For 11 films that contain hafnium, PBE calculations in the unnamed code determine the density of states near the Fermi level one crystal at a time until one matches 1.13 states/eV per atom within 0.02 states/eV per atom. The following table lists the mean nearest-neighbour distance for each candidate, taken from earlier calculations.

```
candidate        crystal structure                     film  mean nearest-neighbour distance (Å)
LiZr3Hf2(11-20)                  –  10 Å, Li at the surface                               3.0639
HfNbAlC(11-20)               P-3m1                    4.8 Å                               2.2962
ZrHfW2Si4(010)                   –  10 Å, Hf at the surface                               2.5189
HfOs2(10-10)              P6_3/mmc                    9.0 Å                               2.6407
Zr2Hf2N3(11-20)                R3m                    4.8 Å                               2.1108
HfVN2(001)                    Pmmn                   15.3 Å                               2.1328
Hf2Cd(001)                  I4/mmm                   20.6 Å                               3.0737
Hf2CuPt(110)                P4/mmm                    7.0 Å                               2.7856
ZrHf3N4(100)                  Imm2                    7.9 Å                               2.1697
Hf4CdPd(100)                  C2/m                   17.8 Å                               2.9496
HfTaC2(11-20)                 R-3m                    9.7 Å                               2.1775
```

This trend holds for films that contain hafnium in earlier results: as the mean nearest-neighbour distance gets larger, the density of states near the Fermi level mostly gets higher. It guides which candidate comes next. The search begins with ZrHf3N4(100), which gives 0.57 states/eV per atom. To raise the value, the next candidate is LiZr3Hf2(11-20), with a larger mean nearest-neighbour distance of 3.0639 Å. It gives 1.13 states/eV per atom. This is the crystal the search looks for, so the search stops.